Finding the strain along [100] under uniaxial stress that gives ZrIn2F6 (C2/m) a chosen density

At what strain along [100] under uniaxial stress does ZrIn2F6 (C2/m) reach a density of 4.19 g/cm³, to within 0.01 g/cm³? Calculations with r2SCAN+SOC in the unnamed code answer this. We can run calculations at -2, -1, 0, +1 and +2 % and at no other settings.

A first calculation at 0 % yields 4.15 g/cm³. So far the result is too low, and we know that stretching a crystal usually lowers its density. That points to −2 % as the next setting. It gives 4.19 g/cm³. That is within the tolerance, and the search is complete.